Target volume per atom of Se (P3_121) and the corresponding strain along [11-20] under uniaxial stress

The question is at which strain along [11-20] under uniaxial stress the volume per atom of Se (P3_121) comes to 27.33 Å³, within 0.02 Å³. It was answered by calculations with r2SCAN+D3(BJ) using VASP. Runs are restricted to the settings 0, +1.5, +3 and +4.5 %.

At 0 %, the first calculation yielded 27.02 Å³. The result up to this point was too low. This, together with the fact that stretching a crystal usually gives it more volume, led to +1.5 % being calculated next, and 27.18 Å³ was obtained.

A straight line through the last two runs reaches the target at about +2.9 %. The nearest available setting, +3 %, gave 27.33 Å³. As this falls within the tolerance, no further settings were examined.